Calculations with SevenNet-l3i5 in SevenNet 0.13.0 locate the biaxial strain in the (001) plane at which the density of CdCu2SnTe2S2 (Fmm2) comes to 5.35 g/cm³, accepting a deviation of 0.01 g/cm³. We compute this quantity only at 0, +1, +2 and +3 %.

At 0 %, the calculation yields 5.41 g/cm³. The value so far is too high. Since stretching a crystal usually lowers its density, the next run uses +1 %, which gives 5.38 g/cm³. Drawing a straight line through the two latest results places the target at about +2.0 %. At the nearest setting, +2 %, we find 5.35 g/cm³. With this value inside the tolerance around the target of 5.35 g/cm³, the search concludes.